The search covers 10 crystals of space group I-4. Sought: a Debye temperature of 396.85 K within 10.00 K, calculated with MACE-MPA-0 in MACE 0.3.16, one candidate per run. Candidates and their mean nearest-neighbour distance from prior calculations:

\begin{tabular}{lr}
\hline
candidate & mean nearest-neighbour distance (Å) \\
\hline
ZnCuAgSnS4 & 2.369 \\
ZrWS4 & 2.288 \\
LiAgB2Se4 & 2.231 \\
YAlIn2N4 & 2.035 \\
ZrHfSiGeO8 & 1.802 \\
Be2GeSnAs4 & 2.344 \\
NaGa2AgTe4 & 2.736 \\
Ga4InSb4P & 2.562 \\
MgZn4S5 & 2.369 \\
MgHgSn2As4 & 2.655 \\
\hline
\end{tabular}

For crystals of space group I-4, mean nearest-neighbour distance and Debye temperature have mostly moved in opposite directions in earlier results: a larger mean nearest-neighbour distance, a lower Debye temperature. Candidates are picked accordingly.

First candidate: MgZn4S5, with a Debye temperature of 335.75 K. Since the value is below the target, LiAgB2Se4 follows, with its smaller mean nearest-neighbour distance of 2.231 Å. It gives 263.02 K. LiAgB2Se4 does not follow the rule of thumb: its result is further from the target. Other factors besides the mean nearest-neighbour distance play a part. A smaller mean nearest-neighbour distance should raise the result. Candidate YAlIn2N4 (2.035 Å) gives 396.21 K. That matches the target within tolerance. The search ends with this crystal.